Which biaxial strain in the (0001) plane gives EuAg5 (P6/mmm) the mean nearest-neighbour distance we want

For EuAg5 (P6/mmm), I look for the biaxial strain in the (0001) plane at which the mean nearest-neighbour distance comes to 2.912 Å, within 0.002 Å, using PET-OMat-S in UPET. I can run the calculations at -1, -0.5, 0, +0.5 and +1 % and at no other settings.

The first run, at 0 %, gives 2.921 Å.

So far the value comes out too high. I choose -0.5 % next because stretching a crystal usually moves its atoms apart, and it gives 2.912 Å. It falls within the tolerance, which ends the search after two runs.